Calculations with PET-MAD-S 1.6 in UPET 0.3.1 are used to find the biaxial strain in the (001) plane at which the mean nearest-neighbour distance of YIn2N3 (C2/c) comes to 2.3043 Å, to within 0.0020 Å. Calculations are available only at -4.5, -3, -1.5 and 0 %.

The first run, at 0 %, gives 2.3183 Å. Stretching a crystal usually moves its atoms apart, as is known. As the value so far is too high, the search continues with -3 %, which produces 2.2900 Å.

The last two results, joined by a straight line, point to about -1.5 %. The nearest available setting is used, at -1.5 %, and gives 2.3042 Å. The result meets the target of 2.3043 Å within the tolerance, so the search stops after three runs.